### Finding the share of O replaced by P that gives a target gap between filled and empty levels for SrSnO3 (Imma)

Calculations with r2SCAN in VASP were used to find the share of O replaced by P at which the gap between filled and empty levels of SrSnO3 (Imma) is 0.0 eV, within 0.1 eV. The setting can only take the values 0, 2.78, 4.17 and 16.67 %.

A first run at 2.78 % yields 1.0 eV. That is too high, and one run does not show which direction helps, so I ran 16.67 % as well: 0.0 eV. That is within the tolerance of the target, so the search stops here after two runs.